In this section I look among 8 crystals of space group P-43m that contain carbon for one whose estimated Vickers hardness is 36 GPa, to within 1 GPa. Each candidate was calculated in turn with LDA, using CP2K 2026.2. Earlier calculations provide the bulk modulus of every candidate, and I collect them here.

```
candidate  bulk modulus (GPa)
Si3SnC4                 205.1
Si5C3                   172.1
SiC7                    361.9
Si7C                    114.4
Ge5C3                   146.4
Sn5C3                    98.4
Ge7C                     88.9
SnC7                    303.0
```

In earlier results for crystals of space group P-43m that contain carbon, the bulk modulus and the estimated Vickers hardness have mostly risen together, a higher bulk modulus going with a higher estimated Vickers hardness. I follow this trend in picking the next candidate. A first calculation, for Si7C, gives 12 GPa. The result is below the target. Moving to a higher bulk modulus, I took SnC7, at 303.0 GPa, which gives 38 GPa. Too high. The next choice is therefore Si3SnC4, with a lower bulk modulus of 205.1 GPa. Its result is 25 GPa. In all, I made three runs in this search. On the evidence of those runs and of the rule by which candidates were chosen, the crystal I was seeking should have a bulk modulus between 205.1 GPa and 303.0 GPa, but no candidate left untried lies in that interval. The closest value among my results was 38 GPa, obtained for SnC7.